## Density of states near the Fermi level across crystals that contain vanadium: finding a crystal with a set value

Using the unnamed code and PBEsol, the density of states near the Fermi level of 12 crystals that contain vanadium is calculated candidate by candidate until one reaches 1.548 states/eV per atom within 0.030 states/eV per atom.

Earlier calculations give the following values of mean nearest-neighbour distance for the candidates.

\begin{tabular}{lrr}
\hline
candidate & structure & mean nearest-neighbour distance (Å) \\
\hline
Nb2V3Mo & R-3m & 2.666 \\
VRuBi2O6 & P4/mmm & 2.079 \\
VZn2Ge & P4/mmm & 2.628 \\
HfVGe2 & P4/mmm & 2.591 \\
Nb7V & I4/mmm & 2.789 \\
V2Mn2SiGe & P4mm & 2.372 \\
Ti2VMoSi4 & Pmm2 & 2.559 \\
V2AlFe3 & P4/mmm & 2.426 \\
VPbB2O6 & R-3 & 1.550 \\
VAu & P4/nmm & 2.639 \\
ScVN2 & R-3m & 2.097 \\
TaVGe & I4/mmm & 2.540 \\
\hline
\end{tabular}

To guide the choice, we use a trend from earlier results for crystals that contain vanadium: those with a larger mean nearest-neighbour distance mostly have a higher density of states near the Fermi level.

To start, we take HfVGe2, which gives 0.826 states/eV per atom.

Too low, then. Next is Nb7V, whose mean nearest-neighbour distance of 2.789 Å is larger, and it yields 1.540 states/eV per atom.

This is the crystal we were looking for, so the search ends.